This section determines which share of Ga replaced by Al brings the refractive index of GaN (wurtzite) to 2.386 within 0.020, using PBE in VASP 6.6.1. Calculations are available only at 0, 16.7, 50, 83.3 and 100 %.

The initial run is made at 100 % and gives 2.131. A value that is too low at the extreme setting of the range leaves only one direction open. The search continued with 50 % and obtained 2.271. A linear estimate from the last two runs places the target near 9 %. The closest setting that can be used is 16.7 %, and it yields 2.381. This meets the target 2.386 within the tolerance, and no further run is needed.